Calculations with GLLB-SC in GPAW are used to find the strain along [110] under uniaxial stress at which the minimum direct gap of BaSrHfSnO6 (F-43m) comes to 6.89 eV, within 0.01 eV. Before these calculations, the structures were relaxed with PBEsol. For this question the available settings are -0.75, 0, +0.75 and +1.5 %. No other values can be computed.

The search starts at 0 %, with a result of 7.04 eV. With the result too high and only one point so far, a second run at -0.75 % is needed. It yields 7.08 eV. Going in the other direction, the next run at +1.5 % gives 6.89 eV. The target, 6.89 eV, is reached within the tolerance, so the search ends.